Among 8 single layers, the workflow seeks one with an effective electron mass within 0.010 mₑ of 0.116 mₑ, calculating the effective electron mass with PBEsol in FLEUR for one candidate at a time. Before these calculations, each structure was relaxed with r2SCAN. The table lists the band gap for each candidate, taken from earlier calculations.

```
candidate	band gap (eV)
CdCl2	3.89
GaN	2.31
AlN	3.04
GaInS2	1.83
ScGeBiS4	1.17
GaInTe2	1.28
BaSb2Te4	0.74
BN	4.65
```

Earlier results for single layers indicate that those with a larger band gap mostly have a larger effective electron mass, and the search uses this. Run 1: GaN, giving 0.241 mₑ. Too high. A candidate with a smaller band gap is next, GaInS2 (1.83 eV), which gives 0.210 mₑ. This is too high, so the next candidate has a smaller band gap: GaInTe2, with 1.28 eV. It gives 0.121 mₑ. This is the crystal being looked for. The search ends after three runs.